Selecting a crystal with a target band gap from crystals of space group R3m

Among 11 crystals of space group R3m, the search is for a crystal with a band gap of 0.74 eV, within 0.06 eV, and the candidates are taken one by one and calculated with LDA using VASP 6.6.1.

The mean atomic mass of each candidate is already known and is listed in the table below.

```
candidate    mean atomic mass (u)
InBSbAs                        81
Al3BP4                         27
MgHgSe2                        96
Ge2Sn2Pb3C3                   104
B2SbP                          44
GePbBi2                       174
Si2GeN4                        26
Zn2SeS                         60
AlIn3Sb3P                      96
GaAlAs2                        62
ZnCd3Te3Se                    108
```

Earlier results for crystals of space group R3m show that those with a higher mean atomic mass mostly have a smaller band gap, and this trend guides the choice of candidates. The search begins with Ge2Sn2Pb3C3, whose band gap comes out as 0.00 eV. The result is too low, so a candidate with a lower mean atomic mass is needed, and Zn2SeS, at 60 u, gives 1.45 eV. Drawing a straight line through the two most recent results places the target near a mean atomic mass of 82 u, so InBSbAs, the closest of those left at 81 u, is calculated next and yields 0.00 eV. A straight line through the last two results puts the target at a mean atomic mass of about 70 u. Among the remaining candidates, GaAlAs2 comes nearest, with 62 u, and it gives 0.85 eV. After four runs, the search ends without a match. Taken together with the rule that guided the selection, the results so far place the wanted crystal at a mean atomic mass between 62 u and 81 u, yet none of the candidates still untried falls within that interval. The closest result obtained was that of GaAlAs2, at 0.85 eV.